**YScGaN3 (P3m1): adjusting biaxial strain in the (0001) plane to reach a chosen mean nearest-neighbour distance**

This section searches for the biaxial strain in the (0001) plane that brings the mean nearest-neighbour distance of YScGaN3 (P3m1) to 2.219 Å, within 0.001 Å. All runs use PBEsol in ABINIT 10.8.3. Only the settings -2.25, -1.5, -0.75 and 0 % are open to us for calculations.

The search starts at 0 %, where the result is 2.238 Å. The current value is too high, and stretching a crystal usually moves its atoms apart. The next setting is therefore −0.75 %. It returns 2.228 Å. The last two runs suggest, by a straight line, that the target lies at about −1.43 %. We therefore run at −1.5 %, the closest available choice, and get 2.219 Å. The result falls within the tolerance, so no further run is needed.